## Locating the strain along [1-100] under uniaxial stress at which GaSe (P-6m2) attains a given band gap

For GaSe (P-6m2), the strain along [1-100] under uniaxial stress is sought at which the band gap equals 0.799 eV to within 0.020 eV. The calculations employ rev-vdW-DF2 and were run in VASP 6.6.1. The runs are restricted to -3.6, -2.4, -1.2 and 0 %, and no other settings are available.

The initial run was made at -2.4 % and produced 0.848 eV. The result lies above the target. Since one run alone does not indicate the direction of change, a further calculation was performed at -3.6 %. It gave 0.931 eV. On a straight-line estimate through the last two results, the target lies at about -1.7 %. The next run was therefore made at -1.2 %, the nearest possible setting, and gave 0.754 eV. Although the target of 0.799 eV lies between the results of the neighbouring settings -2.4 % and -1.2 %, neither result is within the tolerance, and the search concludes here. The closest is -1.2 %, with 0.754 eV. A linear estimate between the two results puts the target near -1.8 %.